**Finding the share of Ca replaced by Pb at which CaF2 (fluorite) reaches a target mean nearest-neighbour distance**

The mean nearest-neighbour distance of CaF2 (fluorite) should come to 2.56 Å, within 0.01 Å. Calculations in the unnamed code with PBEsol show at which share of Ca replaced by Pb this happens. Runs are possible only at 0, 25, 50, 75 and 100 %.

At 75 %, the first result is 2.44 Å.
That is too low. One run does not show which way to go, so a second run follows at 50 %. It gives 2.41 Å.
Moving this way takes us away from the target. At 100 %, on the opposite side, we get 2.55 Å.
This meets the target of 2.56 Å within the tolerance, and the search stops.

The following table gives every run, in the order it was made.

```
share replaced (%)	mean nearest-neighbour distance (Å)
75	2.44
50	2.41
100	2.55
```